This page records a search among 9 crystals with the cubic perovskite structure for a mean nearest-neighbour distance of 3.103 Å (tolerance 0.030 Å). Calculations were done one by one with vdW-DF-C09 in SIESTA. This table gives the mean atomic mass of each candidate, known before the search.

| candidate | mean atomic mass (u) |
|---|---|
| CsSnBr3 | 98.27 |
| HfPbO3 | 86.74 |
| SrZrO3 | 45.37 |
| LiNbO3 | 29.57 |
| RbCdCl3 | 60.85 |
| SrTiO3 | 36.70 |
| BaPbO3 | 78.51 |
| KNbO3 | 36.00 |
| SrHfO3 | 62.82 |

For crystals with the cubic perovskite structure, earlier results point to a pattern: a higher mean atomic mass usually comes with a larger mean nearest-neighbour distance. That is what I went by here.

The search starts at LiNbO3, whose mean nearest-neighbour distance is 2.133 Å. Below the target, so I went to a higher mean atomic mass. HfPbO3 (86.74 u) gives 2.234 Å. That is too low, so next is a crystal with a higher mean atomic mass: CsSnBr3, with 98.27 u. It gives 3.100 Å. This is the crystal I was looking for, so the search ends here.